Using tblite 0.8.0 with GFN1-xTB, we searched for the biaxial strain in the (0001) plane that brought the density of Si5Sn (P3m1) to 3.09 g/cm³, within a tolerance of 0.01 g/cm³. Only the settings -1, -0.5, 0, +0.5 and +1 % were available for the calculations.

The first run, at 0 %, gave 3.06 g/cm³. It is known that stretching a crystal usually lowers its density. As the current value was too low, -0.5 % was tried next and yielded 3.09 g/cm³. The target of 3.09 g/cm³ was thus met within the tolerance, and no further runs were made.